### Screening of crystals that contain niobium by mean nearest-neighbour distance

Among 9 crystals that contain niobium, a crystal with a mean nearest-neighbour distance of 2.0651 Å is sought, within a tolerance of 0.0300 Å. Each candidate is calculated in turn, with PBEsol in VASP. The mean atomic mass of each candidate, known beforehand, is given in the table below.

<table>
<tr><th>candidate</th><th>structure</th><th>mean atomic mass (u)</th></tr>
<tr><td>BaCaNb2O6</td><td>Pmm2</td><td>46</td></tr>
<tr><td>Nb2W2Si3Ge</td><td>Pmm2</td><td>89</td></tr>
<tr><td>Nb4Sb2O</td><td>P-6m2</td><td>90</td></tr>
<tr><td>TiNb</td><td>P-3m1</td><td>70</td></tr>
<tr><td>NbAlO4</td><td>Cmmm</td><td>31</td></tr>
<tr><td>NbAu3Te2S2</td><td>Cmm2</td><td>125</td></tr>
<tr><td>TiTaNbC3</td><td>I4mm</td><td>60</td></tr>
<tr><td>Sr3NbGaO7</td><td>I4mm</td><td>45</td></tr>
<tr><td>TaNbMo2</td><td>Cmmm</td><td>116</td></tr>
</table>

Earlier results for crystals that contain niobium show that those with a higher mean atomic mass mostly have a larger mean nearest-neighbour distance. This trend guides the choice of candidates here.

The first calculation, for BaCaNb2O6, yielded 2.1516 Å. As the value is too high, the search moved to a lower mean atomic mass, choosing NbAlO4 (31 u). The calculation gave 1.9401 Å. Drawing a straight line through the previous two results pointed to a mean atomic mass of about 40 u. Among those left, Sr3NbGaO7 (45 u) was closest. Its result was 2.0857 Å. This identifies the crystal in question, and no further candidates were examined.